Task: find the biaxial strain in the (001) plane that gave Ge7C (P-43m) a density of 5.36 g/cm³, to within 0.01 g/cm³. The calculations were done with PBEsol in GPAW. Runs could be carried out only at -1.5, 0, +1.5 and +3 %, so the search was restricted to these settings.

The first run, at 0 %, gave 5.45 g/cm³.

At this stage the value was too high. It is known that stretching a crystal usually lowers its density. The search therefore continued with +1.5 %, and the result was 5.36 g/cm³. The value was within the tolerance of the target, which ended the search.